It is to be determined at which strain along [11-20] under uniaxial stress a volume per atom of 12.76 Å³ ± 0.01 Å³ is obtained for Ni3S2 (R32). PET-OMAD-S calculations are run in UPET for this. The runs are restricted to -2.4, -1.6, -0.8 and 0 %.

First, 0 % is tried. This gives 12.83 Å³. Because stretching a crystal usually gives it more volume, a value that is too high indicates on which side the next setting should lie. The setting -1.6 % was taken and yielded 12.77 Å³. With this, the target of 12.76 Å³ is met within the tolerance, and the search is ended.